The band gap of BaSrTi2O6 (Pmm2) should come to 2.57 eV, within 0.01 eV. I search over the strain along [001] under uniaxial stress, with SCAN in VASP. My choice is limited to 0, +0.8, +1.6 and +2.4 %.

First run, at 0 %: 2.43 eV. Since the first run sat at an extreme setting and gave too low a value, only one direction is left to search. The next run used +0.8 %. It gave 2.47 eV. Drawing a straight line through the last two results, I expect the target at about +2.80 %. At +2.4 %, the nearest setting, the result is 2.57 eV. That meets the target of 2.57 eV, and I end the search.